At which pressure does the minimum direct gap of Hf3TiO8 (P2/m) reach 4.646 eV, within 0.006 eV? Calculations with GLLB-SC in GPAW answer this. The geometries used here were relaxed with r2SCAN first. Calculations can be done for 0, 1.5, 3 and 6 GPa and for no other setting.

We start at 0 GPa. The result is 4.521 eV. The first run sat at the edge of the available settings. Its value came out too low. All remaining candidates lie on one side, and 1.5 GPa is next. It yields 4.555 eV. Drawing a straight line through the last two results gives about 5.5 GPa. The nearest setting we can use is 6 GPa. There the value is 4.649 eV. This is within the tolerance of the target, 4.646 eV. The search ends here, after three runs.